# A wanted effective electron mass among crystals of space group P-3m1 that contain nitrogen

Which of 11 crystals of space group P-3m1 that contain nitrogen has an effective electron mass of 0.378 mₑ, within 0.020 mₑ? Candidates are calculated one by one with r2SCAN in VASP.

Candidates and their minimum direct gap, from earlier calculations:

```
candidate	minimum direct gap (eV)
Sc2Al3InN6	2.414
SrZn2N2	0.937
Hf2SN2	2.316
Ca2NF	1.940
Sc2AlN3	2.280
Mg2ZnN2	1.369
Mg2CdN2	1.299
BaHfN2O8	3.726
Ba2NF	1.879
Li6I3N	2.748
Mg2NF	0.749
```

In earlier results on crystals of space group P-3m1 that contain nitrogen, minimum direct gaps and effective electron masses mostly rise together: a larger minimum direct gap, a larger effective electron mass. That guides the choice.

To begin, SrZn2N2 was calculated. It gives 0.126 mₑ. Too low. A crystal with a larger minimum direct gap comes next: Ca2NF, at 1.940 eV. It gives 0.386 mₑ. The search ends here, after two runs. This crystal is the one sought.